**A survey of crystals of space group Pm-3n in search of a wanted lattice parameter a**

Which of 15 crystals of space group Pm-3n has a lattice parameter a of 5.57 Å, within 0.02 Å? We answer this by calculating candidates one by one with r2SCAN+SOC in the unnamed code. The following table gives the known mean atomic mass for every candidate.

```
candidate  mean atomic mass (u)
Ti3Cu                        52
Ta                          181
Ta3Au                       185
Ti3Pd                        63
GaMo3                        89
Cr3Rh                        65
AuHg3                       200
IrMo3                       120
Nb3Ga                        87
Nb3Rh                        95
Ga3Au                       102
Nb3Sn                        99
GaRe3                       157
V                            51
Nb3Au                       119
```

In earlier results for crystals of space group Pm-3n, the mean atomic mass and the lattice parameter a mostly rise together, those with a higher mean atomic mass having a larger lattice parameter a. We follow this trend in choosing.

A first calculation for Nb3Ga yields a lattice parameter a of 5.16 Å.

That falls short, so a crystal with a higher mean atomic mass is next. For Ta, with a mean atomic mass of 181 u, we find 5.29 Å.

The value lies below the target, so the next candidate should have a higher mean atomic mass. We choose AuHg3 (200 u) and obtain 5.57 Å.

This is the crystal we wanted, and the search ended after three runs.